Find the strain along [001] under uniaxial stress at which Nb2V2CN3 (Imm2) has a volume per atom of 9.75 Å³, within 0.02 Å³. The runs use r2SCAN in VASP. We may compute the crystal at -3, -1.5, 0, +1.5 and +3 % and at no other setting.

The first run, at 0 %, gives 9.90 Å³.

With the value too high and given that stretching a crystal usually gives it more volume, the search moves to -1.5 %. Result: 9.83 Å³.

A straight line through the last two runs reaches the target at about -3.2 %. The nearest available setting is -3 %, which gives 9.75 Å³.

This matches 9.75 Å³ within the tolerance, which ends the search.